From 12 titanium-doped crystals, a crystal is to be identified whose maximum gap near the Fermi level is 3.012 eV, within 0.100 eV. The maximum gap near the Fermi level is obtained one candidate at a time from PBEsol calculations in VASP 6.6.1. Earlier calculations give the following values of distance to the site's neighbours for the candidates.

```
candidate   crystal structure                      defect  mean distance to neighbours (Å)
ZrHfO4                   Cmmm  Ti-doped, cell of 24 atoms                           1.9892
ScAl2InO6                  R3  Ti-doped, cell of 40 atoms                           2.0583
AlGaIn2N4                 I-4  Ti-doped, cell of 32 atoms                           1.9675
GaAl3N4                 Pm-3m  Ti-doped, cell of 32 atoms                           2.0729
HfO2                   P2_1/c  Ti-doped, cell of 24 atoms                           2.0795
YScF6                   Fm-3m  Ti-doped, cell of 32 atoms                           1.9889
VCoNiSi3                  R3m  Ti-doped, cell of 24 atoms                           2.3595
Al2Ga4As5P               P3m1  Ti-doped, cell of 36 atoms                           2.4748
ZnCo2S4                spinel  Ti-doped, cell of 28 atoms                           2.4072
AlGa2In2P5                R3m  Ti-doped, cell of 30 atoms                           2.3842
YNbO4                    P2/c  Ti-doped, cell of 24 atoms                           1.8804
Li2TaSbO6                  R3  Ti-doped, cell of 40 atoms                           1.9678
```

The choice is guided by earlier results for titanium-doped crystals: where the distance to the site's neighbours is larger, the maximum gap near the Fermi level mostly takes a smaller value.

The first candidate is Ti-doped VCoNiSi3, whose maximum gap near the Fermi level comes out as 0.285 eV. To raise the result, the search moves to a smaller distance to the site's neighbours: Ti-doped YScF6, with 1.9889 Å, gives 5.234 eV. The value is too high. Taking Ti-doped HfO2 next, whose distance to the site's neighbours is 2.0795 Å and thus larger, gives 2.944 eV. The search is thus complete: this crystal meets the requirement within the tolerance.